At which strain along [001] under uniaxial stress does the volume per atom of TiMoN (I-4m2) reach 11.912 Å³, within 0.008 Å³? Calculations with PET-MAD-S 1.6 in UPET 0.3.1 answer this. We can run at -1, 0, +1 and +2 % and at no other setting.

First result: 11.970 Å³, at 0 %. So far the result is too high, and stretching a crystal usually gives it more volume. The search therefore moves to −1 %, with 11.912 Å³. The target, 11.912 Å³, is met within tolerance, and the search ends.